At what biaxial strain in the (001) plane does the volume per atom of MgCd2HgSe4 (I-42m) reach 27.56 Å³, to within 0.04 Å³? This question is addressed here by calculations with LDA in CP2K. The set of settings at which calculations were possible is limited to -2.4, -1.2, 0, +1.2 and +2.4 %.

A first run is made at 0 %, giving 27.27 Å³. At this stage the result is too low. It is known that stretching a crystal usually gives it more volume, and the search therefore moves to +1.2 %. This setting gives 27.44 Å³. On a linear estimate from the last two points, the target should be reached at roughly +2.0 %. At +2.4 %, the nearest setting available, the calculation gives 27.58 Å³. This lies within the tolerance around the target of 27.56 Å³, and the search ends after three runs.